Our task is to find, among 11 crystals that contain nitrogen, a crystal whose band gap is 1.2 eV, within 0.2 eV. We use HSEsol in VASP 6.6.1 and calculate one candidate after another. The crystal structures themselves come from an earlier relaxation with r2SCAN+rVV10, a separate method.

We already have the mean atomic mass for all candidates, as listed here:

\begin{tabular}{lr}
\hline
candidate & mean atomic mass (u) \\
\hline
GaBN2 (Aem2) & 27.1 \\
AlBN2 (Aem2) & 16.5 \\
Al2B4As3N3 (Amm2) & 30.3 \\
BN (P6\_3/mmc) & 12.4 \\
GaBN2 (P3m1) & 27.1 \\
B3AsN2 (P-6m2) & 22.6 \\
Al2B4P3N3 (Amm2) & 19.3 \\
PdH12N6O4 (C2/m) & 11.6 \\
Al2B4Sb3N3 (Amm2) & 42.0 \\
InB2N3 (Fmm2) & 29.7 \\
B2AsN (P-6m2) & 27.6 \\
\hline
\end{tabular}

For crystals that contain nitrogen, a higher mean atomic mass mostly goes with a smaller band gap, as earlier results show. That helps us decide which candidate to try.

The first candidate is AlBN2, which gives 3.4 eV. Too high. So we look for a higher mean atomic mass and choose GaBN2 (P3m1), at 27.1 u. Its result is 0.0 eV. If we draw a straight line through the last two results, the target falls at a mean atomic mass of about 23.4 u. The closest remaining candidate is B3AsN2 (22.6 u), which gives 0.3 eV. That is too low, so next we try a crystal with a lower mean atomic mass: Al2B4P3N3, whose mean atomic mass is 19.3 u. It gives 1.3 eV. This crystal matches the target of 1.2 eV, so we are done after four runs.